For 13 crystals that contain silicon, the minimum direct gap is computed candidate by candidate with HSE06 in VASP until one reaches 4.224 eV within 0.200 eV. The calculations used structures relaxed at the PBEsol level. The following table lists the known mean atomic mass of each candidate.

| candidate | structure | mean atomic mass (u) |
|---|---|---|
| Si3Sn5 | P-43m | 84.73 |
| SiO2 | P6_322 | 20.03 |
| HfSi5N8 | I-4 | 30.78 |
| NaSr2SiI | P4mm | 70.64 |
| SiGe2SnO8 | Pmmm | 35.00 |
| Mg2Si | antifluorite | 25.56 |
| ZrSi2C3 | P6_3mc | 30.57 |
| ZnAl6SiN8 | Pm | 22.96 |
| Y3ScSi6N8O6 | Cm | 28.68 |
| Si2GeC3 | P6_3mc | 27.47 |
| Si5Ge | C2/m | 35.51 |
| Si5Ge | P-3m1 | 35.51 |
| SiGe5 | Imm2 | 65.21 |

Earlier results for crystals that contain silicon show that a higher mean atomic mass mostly accompanies a smaller minimum direct gap. This trend guides the choice of candidates.

1. Starting with Si3Sn5, the minimum direct gap is 0.412 eV.
2. The result is too low. Next is a crystal with a lower mean atomic mass: Si5Ge (C2/m), with 35.51 u. It gives 1.280 eV.
3. The last value lies below the target. Moving to a lower mean atomic mass, ZnAl6SiN8 (22.96 u) is calculated, and 4.198 eV is obtained.

As this result lies within tolerance of the target value, this crystal is the one sought.